Among 9 crystals of space group P-3m1 that contain nitrogen, the aim is to find one with an elastic constant C33 of 369.0 GPa, within 7.0 GPa, by calculating the elastic constant C33 with PET-MAD-S 1.6 in UPET for one candidate after another. Values of the mean nearest-neighbour distance for all candidates are available from earlier calculations and appear below.

```
candidate	mean nearest-neighbour distance (Å)
YAl2N3	2.1414
ZrMoN2	2.2332
Ti3CN2	2.1215
YGa2N3	2.2013
Hf6CN5	2.2633
Y2AlN3	2.2936
Ti6CN5	2.1207
YIn2N3	2.3570
TiMoN2	2.1407
```

Earlier results for crystals of space group P-3m1 that contain nitrogen show that those with a larger mean nearest-neighbour distance mostly have a lower elastic constant C33, which guides the choice among these candidates.

The first candidate is TiMoN2, and its elastic constant C33 comes out as 552.6 GPa. Since the result is too high, the next candidate has a larger mean nearest-neighbour distance. This is YIn2N3, at 2.3570 Å, and it gives 322.2 GPa. By a linear estimate from the last two results, the target corresponds to a mean nearest-neighbour distance of about 2.3131 Å. The closest remaining candidate, Y2AlN3 at 2.2936 Å, gives 365.4 GPa. Since this is within the tolerance of the target value, this crystal is the one that was looked for, found after three runs.